# Which biaxial strain in the (110) plane gives Ge3C (P-4m2) the wanted strain normal to the plane

I looked for the biaxial strain in the (110) plane at which the strain normal to the plane of Ge3C (P-4m2) comes to 0.94 %, within 0.20 %, using PBEsol in GPAW. The available settings for runs are -2.4, -1.2, +1.2 and +2.4 %, and no others.

The first run, at -2.4 %, gives 1.86 %. The value so far is too high. Since a crystal that is stretched in a plane usually gets thinner across it, the next run was +1.2 %, which gave -0.95 %. Drawing a straight line through the last two results puts the target near -1.2 %. I ran the nearest setting, -1.2 %, and got 0.93 %. That meets the target: at -1.2 % the value is 0.93 %, after three runs.